We look for a density of states near the Fermi level of 0.575 states/eV per atom, within 0.020 states/eV per atom, among 10 crystals that contain titanium, calculating one candidate at a time with PBEsol in VASP. We start from the mean nearest-neighbour distance values of the candidates, which come from earlier calculations:

```
candidate,structure,mean nearest-neighbour distance (Å)
Ti2WMoSi4,Pmm2,2.599
TiNbRu6,P4/mmm,2.692
TiTaW2Mo4,R-3m,2.712
Ti4C3,R3m,2.082
TiSi,I-4m2,2.490
Ti4TaC5,R-3m,2.157
Ti4CN3,P4/mmm,2.104
Ti2Ta2NiRu5,P4mm,2.617
TiVFe2,P4/mmm,2.473
Hf2Ti2CN3,R3m,2.176
```

In earlier results for crystals that contain titanium, the density of states near the Fermi level mostly rises with the mean nearest-neighbour distance, so a larger mean nearest-neighbour distance points to a higher density of states near the Fermi level. This guides our choice. We start with Ti4TaC5. Its density of states near the Fermi level comes out as 0.220 states/eV per atom. That is too low, so the next crystal should have a larger mean nearest-neighbour distance: TiVFe2, with 2.473 Å. It gives 0.941 states/eV per atom. The result is above the target, so we move to a smaller mean nearest-neighbour distance. The crystal Hf2Ti2CN3, at 2.176 Å, gives 0.344 states/eV per atom. The search ends here without a match. From the results so far and the search rule, the crystal we want should have a mean nearest-neighbour distance between 2.176 Å and 2.473 Å, but none of the untried candidates falls in that range. The closest result was that of Hf2Ti2CN3, at 0.344 states/eV per atom.